## Target mean nearest-neighbour distance in crystals that contain bromine

Goal: a mean nearest-neighbour distance of 2.04 Å, within 0.02 Å, among 10 crystals that contain bromine. Method PET-OMAD-S+D3(BJ), program UPET 0.3.1, one crystal per run. Table of candidates with mean atomic mass, known in advance:

| candidate | mean atomic mass (u) |
|---|---|
| Rb2GeSnBr6 (P4/mmm) | 84.17 |
| AgBr (wurtzite) | 93.89 |
| Ca2BrCl3 (P-6m2) | 44.40 |
| BaBrF (P4/nmm) | 78.74 |
| K4I2BrCl (Cm) | 65.69 |
| Zn2PBr (R3m) | 60.41 |
| Cs4Pb4BrCl11 (Pm) | 91.51 |
| Be2BrCl3 (Cm) | 34.05 |
| Zn2BrCl3 (P-6m2) | 52.84 |
| Mg4AsBr4Cl (P-6) | 52.72 |

The choice of candidates relies on earlier results for crystals that contain bromine, in which a higher mean atomic mass has mostly come with a larger mean nearest-neighbour distance. The first candidate, BaBrF, gives 2.85 Å. Above target. The next candidate, Ca2BrCl3, has a lower mean atomic mass of 44.40 u and returns 2.64 Å. Above target, so lower mean atomic mass next: Be2BrCl3, mean atomic mass 34.05 u, gives 2.04 Å. This is the crystal sought. Search closed.